The task is to find the biaxial strain in the (100) plane at which the strain normal to the plane of Cd4TeSeS2 (Amm2) reaches -0.8 %, within 0.2 %. r2SCAN calculations in VASP provide the answer. We can run calculations only at -1.6, -0.8, +0.8 and +1.6 %.

The search begins at -0.8 %, which gives 0.8 %.

The current result is too high, and a crystal that is stretched in a plane usually gets thinner across it. The search therefore tries +1.6 % next and obtains -1.5 %.

A linear estimate from the last two results points to roughly +0.87 %, so the next run goes to +0.8 %, the closest available setting, and returns -0.8 %.

That meets the target of -0.8 % within the tolerance, and the search stops.